Search among crystals that contain indium for a set formation energy

Using SIESTA 5.4.2 with PBEsol, we calculate the formation energy of 15 crystals that contain indium one by one until one comes to -0.4982 eV/atom, within 0.0800 eV/atom.

Earlier calculations give the volume per atom of each candidate:

| candidate | structure | volume per atom (Å³) |
|---|---|---|
| AlGaIn2O6 | P-6m2 | 11.385 |
| InAg | P4mm | 20.224 |
| AlGaIn2O6 | Cm | 12.251 |
| LiInSn | half-Heusler | 25.263 |
| Sc3InN4 | Pm-3m | 11.617 |
| LiInAg6O4 | R-3m | 17.859 |
| In4As3P | Pmm2 | 27.851 |
| InPd3 | I4/mmm | 15.736 |
| Ga3InAs2N2 | Fmm2 | 17.847 |
| Li5In3O4 | Pm | 14.226 |
| LiInSe2 | I-42d | 26.205 |
| ZrHfIn2 | P2_1/m | 22.399 |
| ZnInSb | P4/nmm | 24.023 |
| InHgSnO4 | Pmc2_1 | 13.853 |
| LiIn2Ru | Heusler | 16.851 |

Earlier results for crystals that contain indium show that those with a larger volume per atom mostly have a higher formation energy. This guides the choice of candidates.

The first result, for LiInSn, is -0.2395 eV/atom.

This is too high, so the next candidate has a smaller volume per atom: ZnInSb, with 24.023 Å³. It gives 0.0849 eV/atom.

Against the rule of thumb, ZnInSb took the value further from the target. The volume per atom alone does not decide the outcome, and we go on. Since the value is above the target, we turn to InAg, with a smaller volume per atom of 20.224 Å³. It returns 0.0282 eV/atom.

Since the value is above the target, we turn to LiIn2Ru, with a smaller volume per atom of 16.851 Å³. It returns -0.1393 eV/atom.

The result exceeds the target. We move to a smaller volume per atom and take Li5In3O4 (14.226 Å³), which yields -1.2743 eV/atom.

From the last two results, a linear estimate points to a volume per atom of roughly 16.021 Å³. Among those left, InPd3 is closest with 15.736 Å³. It returns -0.4533 eV/atom.

That meets the target of -0.4982 eV/atom within the tolerance. The search ends here, after six runs.